We look for the biaxial strain in the (0001) plane at which LaRe3Si2 (P6/mmm) has a density of 12.24 g/cm³. A deviation of up to 0.02 g/cm³ is accepted. The calculations use PBEsol in VASP 6.6.1. Runs can be carried out at 0, +1, +2 and +3 % and at no other settings.

At +3 %, the first run gives 11.85 g/cm³. The current value is too low. From physics, stretching a crystal usually lowers its density. The search therefore moves to +2 %. This run gives 11.96 g/cm³. The last two runs define a straight line. That line meets the target at about −0.5 %. The next run is at the nearest available setting, 0 %, and gives 12.24 g/cm³. This value is close enough to 12.24 g/cm³. The search ends after three runs.